Which of 15 crystals of two elements has a volume per atom of 16.8 Å³, within 0.8 Å³? I calculate the volume per atom with r2SCAN+rVV10 in VASP, one candidate at a time. For each candidate I already have the mean atomic mass, shown in the table below.

| candidate | mean atomic mass (u) |
|---|---|
| ZnSe (zinc blende) | 72.18 |
| TiS2 (CdI2 type) | 37.33 |
| CdTe (CsCl type) | 120.00 |
| SbAs (R3m) | 98.34 |
| AlAs (zinc blende) | 50.95 |
| Be2Si (antifluorite) | 15.37 |
| KI (rock salt) | 83.00 |
| Al2O3 (Pnnm) | 20.39 |
| SnH2 (I4_1/amd) | 40.24 |
| Al2O3 (R-3c) | 20.39 |
| CaSe (CsCl type) | 59.52 |
| LiF (zinc blende) | 12.97 |
| CuO (zinc blende) | 39.77 |
| TlBr (CsCl type) | 142.14 |
| CsH (CsCl type) | 66.96 |

For crystals of two elements, a higher mean atomic mass has mostly gone with a larger volume per atom in earlier results, and this guides my choice.

1. The first candidate is Al2O3 (R-3c), and its volume per atom comes out as 8.4 Å³.
2. Too low. The next candidate should have a higher mean atomic mass, so I pick CaSe (59.52 u), which gives 23.8 Å³.
3. I draw a straight line through the last two points and read off a mean atomic mass of about 41.73 u. Among those left, SnH2 (40.24 u) is nearest, and I get 15.8 Å³.
4. I need a higher value, so I go to a crystal with a higher mean atomic mass. For AlAs, with 50.95 u, I get 22.7 Å³.

After four runs, I have not found the crystal I am looking for. The results so far and the rule that guided the search put its mean atomic mass between 40.24 u and 50.95 u, but none of the candidates I have not yet tried falls in that range. The closest result was for SnH2, at 15.8 Å³.